I want the mean nearest-neighbour distance of CuSbSe2 (Pnma) to come to 2.493 Å, within 0.001 Å, and I search for the biaxial strain in the (010) plane that achieves this with PBE calculations in VASP. Runs are available at -2.4, -1.2, 0, +1.2 and +2.4 % and at no other setting.

The first calculation is at 0 %. It gives 2.478 Å. The current result is too low. I use the fact that stretching a crystal usually moves its atoms apart to choose the side, and run +1.2 %. The result is 2.486 Å. I fit a straight line to the last two runs and read off about +2.2 %. The run at +2.4 %, the nearest available setting, gives 2.493 Å. The result lies within the tolerance, so I am done after three runs.